This search looks among 11 crystals that contain aluminium for one whose band gap is 2.849 eV within 0.100 eV, calculating candidates one by one with PBE+D3 in GPAW 26.7.0. The calculations start from structures that had already been relaxed with PBEsol.

The candidates and their known mean atomic mass are listed below.

```json
[
  {"candidate": "Al2Ga2SbAsP2 (Cm)", "mean atomic mass (u)": 56.51},
  {"candidate": "GaAlN2 (P3m1)", "mean atomic mass (u)": 31.18},
  {"candidate": "AlBSb2 (P3m1)", "mean atomic mass (u)": 70.33},
  {"candidate": "Al5Sb2As2P (Cm)", "mean atomic mass (u)": 55.92},
  {"candidate": "AlGa2SbAs2 (P3m1)", "mean atomic mass (u)": 73.01},
  {"candidate": "AlInO3 (R32)", "mean atomic mass (u)": 37.96},
  {"candidate": "Al5GaP3N3 (Cm)", "mean atomic mass (u)": 28.30},
  {"candidate": "AlCu6Ge (Pmm2)", "mean atomic mass (u)": 60.11},
  {"candidate": "GaAlN2 (Pmn2_1)", "mean atomic mass (u)": 31.18},
  {"candidate": "Al2CuAg (P4mm)", "mean atomic mass (u)": 56.34},
  {"candidate": "Al5In3O12 (P1)", "mean atomic mass (u)": 33.57}
]
```

Previous results for crystals that contain aluminium suggest that their band gap mostly falls as the mean atomic mass rises, being smaller where the mean atomic mass is higher. This relation guided which candidates were tried.

The search starts with Al5Sb2As2P, for which the band gap is 0.861 eV. Since the result lies below the target, we turn to a crystal with a lower mean atomic mass, namely GaAlN2 (Pmn2_1) (31.18 u), which yields 3.033 eV. A straight line through the last two results puts the target at a mean atomic mass of about 33.28 u. Of the remaining candidates, Al5In3O12 comes closest (33.57 u), and it gives 2.878 eV. That places it within the tolerance, and the search concludes after three runs.